To find a crystal among 10 films that contain arsenic whose electron affinity equals 5.08 eV within 0.03 eV, we calculated the electron affinity candidate by candidate using PBEsol in Quantum ESPRESSO 7.5.

For each candidate, the band gap obtained in earlier calculations is given in the table below.

```
candidate           crystal structure    film  band gap (eV)
Al2BAs3(010)                     Imm2  11.4 Å          0.512
Ga2AsN(11-20)                    P3m1   7.1 Å          0.605
GaIn4As4P(010)                   Imm2   4.2 Å          0.881
AlGaAsN(11-20)                   P3m1   7.1 Å          0.522
Al2Ga3SbAs4(11-20)                R3m   8.2 Å          0.846
AlIn2SbAs2(010)                  Imm2   8.7 Å          0.671
Ga4SbAs3(010)                      Cm   6.1 Å          0.653
AlIn4AsP4(11-20)                  R3m   4.1 Å          1.760
Al2Ga3As2P3(100)                 Imm2   5.9 Å          0.224
Al2GaAsP2(010)                   Imm2   3.9 Å          1.853
```

The choice of candidates was guided by earlier results for films that contain arsenic, in which a larger band gap mostly goes together with a smaller electron affinity. We began with Ga2AsN(11-20), for which the calculation yields 4.37 eV. This is below the target, so we turned to a crystal with a smaller band gap, namely Al2Ga3As2P3(100) (0.224 eV), which gives 5.09 eV. The crystal thus meets the target of 5.08 eV within the tolerance and is the one the search was aimed at.